# A search of crystals that contain caesium for a prescribed volume per atom

This section searches 15 crystals that contain caesium for a volume per atom of 40.349 Å³ within 1.000 Å³, calculating one candidate at a time with PBEsol in Quantum ESPRESSO.

The mean atomic mass of each candidate is already known and is listed in the following table.

```
candidate             structure  mean atomic mass (u)
CsKZnS2O6                   R3m                  36.1
Cs3Bi                     Fm-3m                 151.9
CsKSnF6                    P3m1                  45.0
CsRbScTlCl6               F-43m                  68.0
CsSrF3         cubic perovskite                  55.5
Cs3KAg4F12                 P422                  54.9
Cs2CoAgF6                 Fm-3m                  54.7
CsCl                  rock salt                  84.2
Cs2MnTlCl6                Fm-3m                  73.8
CsRb3Br4                  Pm-3m                  88.6
CsGeI3         cubic perovskite                 117.2
CsAlSe2                   Fd-3m                  79.5
Cs2AlInBr4Cl2            I4/mmm                  79.8
Cs2CuF6                   Fm-3m                  49.3
Cs2NbCuSe4                 Fddd                  92.3
```

In earlier results for crystals that contain caesium, the mean atomic mass and the volume per atom mostly rise together, a higher mean atomic mass corresponding to a larger volume per atom. This trend directs the search. Starting with CsSrF3, one obtains 21.237 Å³. The result falls short of the target. The next candidate is therefore CsGeI3, whose mean atomic mass is higher at 117.2 u. Its result is 40.477 Å³. Since this crystal matches the target of 40.349 Å³, the search concludes with it.